## Searching crystals of space group P4_2/mnm for a crystal with the wanted maximum zone-centre phonon frequency without LO shift

The question is which of 8 crystals of space group P4_2/mnm has a maximum zone-centre phonon frequency without LO shift of 1044 cm⁻¹, within 10 cm⁻¹. I calculate the maximum zone-centre phonon frequency without LO shift with rigid-ion Morse in LAMMPS, one candidate at a time.

The table below lists the volume per atom of each candidate from earlier calculations.

\begin{tabular}{lr}
\hline
candidate & volume per atom (Å³) \\
\hline
SnO2 & 12.0 \\
Ti2Sn3O10 & 11.3 \\
SiO2 & 8.4 \\
ZnO & 12.1 \\
ZrO2 & 12.8 \\
TiO2 & 10.5 \\
GeO2 & 9.4 \\
MgO & 12.6 \\
\hline
\end{tabular}

I let earlier results for crystals of space group P4_2/mnm guide the choice. In those, the maximum zone-centre phonon frequency without LO shift is mostly lower where the volume per atom is larger.

1. The first candidate is MgO, with a maximum zone-centre phonon frequency without LO shift of 679 cm⁻¹.
2. Too low, so I move to a smaller volume per atom. SiO2 has 8.4 Å³ and comes out at 1038 cm⁻¹.

This lies within the tolerance, so the search ends with this crystal after two runs.